This search finds the biaxial strain in the (11-20) plane for which the mean nearest-neighbour distance of Sc2Zn2O5 (P6_3/mmc) equals 1.9749 Å within 0.0010 Å. Calculations: rigid-ion Morse, LAMMPS. The available settings are -2.25, -1.5, -0.75 and 0 %. No other settings can be run.

We start at 0 %. The result is 1.9958 Å.

The value so far is too high. Since stretching a crystal usually moves its atoms apart, the next setting is −0.75 %. It gives 1.9884 Å.

A straight line through the last two points gives about −2.12 %. The nearest available setting is −2.25 %. It yields 1.9749 Å.

So −2.25 % is the answer, with 1.9749 Å. That took three runs.